Which of the 13 crystals that contain iron has a density of states near the Fermi level of 1.349 states/eV per atom? A result within 0.040 states/eV per atom is accepted, and the density of states near the Fermi level is obtained for each candidate separately from LDA calculations in Quantum ESPRESSO. The calculations were performed on structures previously relaxed with r2SCAN.

The following table gives the known mean atomic mass of every candidate.

\begin{tabular}{lrr}
\hline
candidate & structure & mean atomic mass (u) \\
\hline
FePdTe2 & P-3m1 & 104.37 \\
FeCo3 & Cu3Au type & 58.16 \\
Fe2Se3 & R-3c & 69.72 \\
Ba2NbFeO6 & P4/mmm & 51.94 \\
BaSc2FeO6 & R-3 & 37.91 \\
InFeO3 & R3c & 43.73 \\
Sr2NbFeO6 & P4/mmm & 42.00 \\
LaFe5 & P6/mmm & 69.69 \\
AlFeO3 & R3c & 26.16 \\
Sr2HfFeO6 & Fm-3m & 50.56 \\
LaFe2Ge2 & I4/mmm & 79.17 \\
Fe2S3 & R-3c & 41.57 \\
Fe3SO6 & R3 & 29.56 \\
\hline
\end{tabular}

Earlier results for crystals that contain iron show a tendency for a higher mean atomic mass to go with a higher density of states near the Fermi level, and this tendency guides the search.

The first candidate chosen is FeCo3. Its density of states near the Fermi level is calculated as 1.102 states/eV per atom. A value below the target calls for a crystal with a higher mean atomic mass. The choice falls on Fe2Se3 (69.72 u), which yields 0.716 states/eV per atom. Against expectation, Fe2Se3 has taken the search further from the target. Thus the mean atomic mass alone does not decide the outcome, and further candidates must be tried. As the result is too low, FePdTe2 is taken next, its mean atomic mass of 104.37 u being higher. The calculation gives 1.348 states/eV per atom. This result is within the tolerance of the target, so the search among the crystals is complete.